The question here is which of 12 films with (110) faces reaches an ionisation energy of 3.4 eV, within 0.2 eV. Candidates are calculated one after the other with AM05, using SIESTA.

Previous calculations provide the band gap of each candidate. They are summarised in the table below.

```
candidate	crystal structure	film	band gap (eV)
CsKI2(110)	–	11 Å, K at the surface	3.61
BaO(110)	rock salt	5.9 Å	0.99
Sn(110)	diamond	11.8 Å, H-capped	0.26
NaBr(110)	rock salt	12.6 Å	3.88
MgF2(110)	rutile	13.1 Å	5.76
RbNaHI(110)	P4mm	12.3 Å	3.38
CsI(110)	–	11 Å, Cs at the surface	3.89
HfO2(110)	I4_1/amd	7.1 Å	3.53
Ba2PtH6(110)	Cmce	8.2 Å	2.17
ZnCl2(110)	I-42d	10.3 Å	3.77
ZrNF(110)	half-Heusler	5.5 Å	2.49
YSc2N3(110)	I4/mmm	4.6 Å	0.26
```

Among films with (110) faces, earlier results suggest that a larger band gap mostly goes with a higher ionisation energy. The search uses this to choose the next candidate.

RbNaHI(110) is calculated first, with a result of 4.3 eV.

The last result is too high, so a crystal with a smaller band gap is next: ZrNF(110), whose band gap is 2.49 eV. It gives 4.6 eV.

The result for ZrNF(110) moved away from the target, against the rule of thumb. So the band gap is not all that counts, and the search continues. To bring the result down, the search picks a crystal with a smaller band gap: Ba2PtH6(110) (2.17 eV). It gives 3.5 eV.

This is the crystal that was looked for, found after three runs.